**Biaxial strain in the (100) plane as a handle on the in-plane stress of In2NiAu (P2/m)**

Here's the question: at which biaxial strain in the (100) plane does the in-plane stress of In2NiAu (P2/m) reach -1.2 GPa, to within 0.2 GPa? We answer it with PBEsol calculations in GPAW. The runs available to us cover -1.5, -0.75, +0.75 and +1.5 %, and nothing in between.

Our first run is at -1.5 %, and it returns -1.8 GPa.

With the value too low, and given that more stretching needs more tensile stress, the next setting to try is +0.75 %. It gives 0.9 GPa.

If the change were linear, the target would be at about -1.00 %. Nearest to that is -0.75 %, and the run there gives -0.8 GPa.

No available setting works. The target of -1.2 GPa lies between the results for -1.5 % and -0.75 %, two neighbouring settings, yet both miss the tolerance. Of the two, -0.75 % is closest with -0.8 GPa. Drawing a line between them, we would hit the target near -1.05 %.